## Finding a target minimum direct gap among crystals that contain aluminium

We search 11 crystals that contain aluminium for one whose minimum direct gap equals 4.2 eV within 0.1 eV. Each candidate requires a calculation with PBE+D3(BJ), carried out in SIESTA. Values of the mean nearest-neighbour distance from earlier calculations are available for all candidates and are listed below.

```json
[
  {"candidate": "Al2SeS", "structure": "P3m1", "mean nearest-neighbour distance (Å)": 2.40},
  {"candidate": "Al2GaInO6", "structure": "Cm", "mean nearest-neighbour distance (Å)": 1.88},
  {"candidate": "AlN", "structure": "wurtzite", "mean nearest-neighbour distance (Å)": 1.89},
  {"candidate": "AlInO3", "structure": "R-3c", "mean nearest-neighbour distance (Å)": 1.96},
  {"candidate": "AlInCu2O4", "structure": "P-3m1", "mean nearest-neighbour distance (Å)": 1.91},
  {"candidate": "AlAgS2", "structure": "R3m", "mean nearest-neighbour distance (Å)": 2.41},
  {"candidate": "GaAlAs2", "structure": "Pmn2_1", "mean nearest-neighbour distance (Å)": 2.47},
  {"candidate": "Al2Ga2Sb3As", "structure": "Fmm2", "mean nearest-neighbour distance (Å)": 2.56},
  {"candidate": "AlGa2P2N", "structure": "Imm2", "mean nearest-neighbour distance (Å)": 2.18},
  {"candidate": "AlIn3As3P", "structure": "P3m1", "mean nearest-neighbour distance (Å)": 2.54},
  {"candidate": "AlIn2P3", "structure": "I-4m2", "mean nearest-neighbour distance (Å)": 2.47}
]
```

Since earlier results for crystals that contain aluminium show that a larger mean nearest-neighbour distance mostly comes with a smaller minimum direct gap, the candidates are chosen with this in mind.

For AlInO3, taken first, the result is 2.0 eV. This is too low, so a crystal with a smaller mean nearest-neighbour distance is chosen next: AlN, with a mean nearest-neighbour distance of 1.89 Å. It gives 4.3 eV. This agrees with the target of 4.2 eV within the tolerance, which identifies the crystal sought after two runs.